Goal: a shortest interatomic distance of 2.677 Å for Ru (hcp), within 0.002 Å, by varying the uniaxial strain along z. All runs use r2SCAN in the unnamed plane-wave code. Calculations can be run at 0, +0.5, +1.5 and +2 % and at no other settings.

At +0.5 %, the first calculation gives 2.651 Å. The value is too low, and stretching a crystal usually moves its atoms apart. The next setting is therefore +1.5 %, with a result of 2.668 Å. The linear estimate from the last two runs is about +2.03 %. The next run uses the nearest available setting, +2 %, and gives 2.677 Å. With this result inside the tolerance, the search for 2.677 Å is complete.